Question: at which biaxial strain in the (001) plane does the mean nearest-neighbour distance of MgZnO2 (P-4m2) reach 1.963 Å, within 0.001 Å? We answer this with r2SCAN calculations in the unnamed plane-wave code. Only the settings -1.5, -0.75, 0, +0.75 and +1.5 % are available for runs.

The search begins at -0.75 %, with a result of 1.965 Å. The search stands at a value that is too high. It is known that stretching a crystal usually moves its atoms apart. Following that, the next setting is -1.5 %. It gives 1.962 Å. That is close enough to 1.963 Å. We stop after two runs.